At which biaxial strain in the (001) plane does the density of Nb2AlCu (Pmmm) attain 7.257 g/cm³, within a tolerance of 0.010 g/cm³? This question is addressed by WC calculations in GPAW. In the present work, only the settings -1, 0, +1 and +2 % were accessible to calculation.

The search starts at 0 % and returns 7.393 g/cm³.

The value obtained so far is too high. Since stretching a crystal usually lowers its density, the next run used +2 %, which gave 7.256 g/cm³.

This value lies within the tolerance, and the search therefore ends after two runs.

An interpolation between the calculated points places exactly 7.257 g/cm³ at about +1.99 %.